## Searching crystals that contain magnesium for a given band gap

Problem: which of the 12 crystals that contain magnesium has a band gap of 1.781 eV, to within 0.200 eV? The band gap is calculated with PBEsol in Quantum ESPRESSO 7.5, one candidate at a time.

From earlier calculations, the mean nearest-neighbour distances of the candidates are as follows.

```
candidate        structure  mean nearest-neighbour distance (Å)
MgNi4Si2Pb           P-6m2                                 2.41
MgH2                rutile                                 1.93
Mg3Zn4O7              Imm2                                 1.97
MgAuN         half-Heusler                                 2.38
Na2MgGeO4             C2/m                                 2.05
Mg4Hg2Te4SeS            C2                                 2.65
MgSe2                 Pa-3                                 2.49
Li2MgC2O6              R-3                                 1.49
MgSiN2              Pna2_1                                 1.83
MgAgPdSn             F-43m                                 2.83
MgIn2SnO6            P-6m2                                 2.03
MgZn2O3              P-3m1                                 2.12
```

For crystals that contain magnesium, earlier results show the band gap is mostly smaller where the mean nearest-neighbour distance is larger. That points the way.

1. The calculation for Li2MgC2O6, taken first, gives 4.500 eV.
2. Above target, so the next candidate has a larger mean nearest-neighbour distance. This is MgZn2O3, at 2.12 Å, giving 1.896 eV.

That is close enough to the target, so this crystal is the answer.